Here the question is which of 10 crystals that contain calcium reaches an elastic constant C11 of 65 GPa, give or take 4 GPa. The elastic constant C11 is computed for one candidate at a time, with MACE-MPA-0 in MACE. For each candidate, the volume per atom is available from earlier calculations:

| candidate | structure | volume per atom (Å³) |
|---|---|---|
| CaZnTeSe | P3m1 | 33.23 |
| BaSr2CaSb2O | I4mm | 31.38 |
| BaCaRu2O6 | P4/mmm | 12.77 |
| CaZn2Cd3O6 | P3m1 | 15.61 |
| Ca2HgB2O6 | R-3m | 12.95 |
| CaLi4ZnSn2 | R-3m | 19.95 |
| CaSc2Si2O8 | P-3c1 | 14.95 |
| Ca2LiGa | Heusler | 26.16 |
| CaHgSnSe3 | P-6 | 34.59 |
| CaGe2Sn2 | P-3m1 | 26.88 |

Among crystals that contain calcium, a larger volume per atom has mostly gone with a lower elastic constant C11 in earlier results. This guides which candidate to try next.

1. The first candidate is CaSc2Si2O8, and its elastic constant C11 comes out as 120 GPa.
2. Because the last result is too high, the next choice is CaLi4ZnSn2, a crystal with a larger volume per atom (19.95 Å³). It gives 64 GPa.

This crystal meets the target within the tolerance, and no further candidates need to be checked.